The thickness of a hydrogen-capped film with (10-11) faces that gives C (R-3) a chosen ionisation energy

At what thickness of a hydrogen-capped film with (10-11) faces does the ionisation energy of C (R-3) come to 4.593 eV, within a tolerance of 0.040 eV? Calculations with HSE06@PBE in GPAW 26.7.0 are used to find out. Before these calculations, each structure was relaxed with PBEsol. Calculations for this entry are available only at 4, 7.1, 10.3 and 13.4 Å.

The first run, at 4 Å, gives 5.343 eV. Too high at the extreme setting, so the next run moves inward. At 10.3 Å the result is 4.589 eV. This result lies within the tolerance, and the search ends.